Screening crystals of space group Pm for a set value of shear modulus

Using PET-MAD-S 1.6 in UPET, we calculate the shear modulus of 12 crystals of space group Pm one by one until one reaches 29.70 GPa within 3.00 GPa. The mean nearest-neighbour distance of each candidate is known from earlier calculations:

| candidate | mean nearest-neighbour distance (Å) |
|---|---|
| Al5Ga3Sb4As4 | 2.53 |
| Si4GeSn3 | 2.48 |
| HfSi2Ge2SnN8 | 1.81 |
| CdSn2Pb3S6 | 2.82 |
| Si8GeSnC10 | 1.90 |
| Si4GeSnC2 | 1.97 |
| TiSi4GeN8 | 1.75 |
| Zr4HfTi3Si8 | 2.54 |
| Mg3In3SiGe | 2.76 |
| SiGeSnN4 | 1.82 |
| AlIn4SbAsP3 | 2.56 |
| In2Ag2Te3Se | 2.70 |

The choice is guided by earlier results for crystals of space group Pm: there, a larger mean nearest-neighbour distance mostly means a lower shear modulus. Run 1, Zr4HfTi3Si8: 91.72 GPa. The result is above the target, so the next candidate has a larger mean nearest-neighbour distance. CdSn2Pb3S6, at 2.82 Å, gives 20.58 GPa. The last two results, joined by a straight line, point to a mean nearest-neighbour distance near 2.78 Å. Among those left, Mg3In3SiGe at 2.76 Å is closest, and it gives 12.32 GPa. Mg3In3SiGe breaks the rule of thumb, moving the result away from the target. So mean nearest-neighbour distance is not all that counts, and the search goes on. Since the value is too low, we pick AlIn4SbAsP3, whose mean nearest-neighbour distance is smaller at 2.56 Å. The result is 28.26 GPa. That matches the target of 29.70 GPa, so this crystal is the one sought. The search ends after four runs.